Finding the biaxial strain in the (100) plane that gives ZnBeTeSe (Pmm2) a chosen volume per atom

Calculations with PET-MAD-S 1.6+D3(BJ) in UPET are used to find the biaxial strain in the (100) plane at which the volume per atom of ZnBeTeSe (Pmm2) comes to 23.3 Å³, within 0.1 Å³. For this question the available settings are 0, +1.2, +2.4 and +3.6 %. No other values can be computed.

A first run is made at 0 %. It gives 23.0 Å³. It is known that stretching a crystal usually gives it more volume. As the value obtained so far is too low, the search moves to +1.2 %, and the result there is 23.5 Å³. No setting reaches the target of 23.3 Å³. The neighbouring settings 0 % and +1.2 % give results on either side of it, but neither lies within the tolerance. The closer of the two is +1.2 %, with 23.5 Å³. A straight line between the two results crosses the target at about +0.7 %.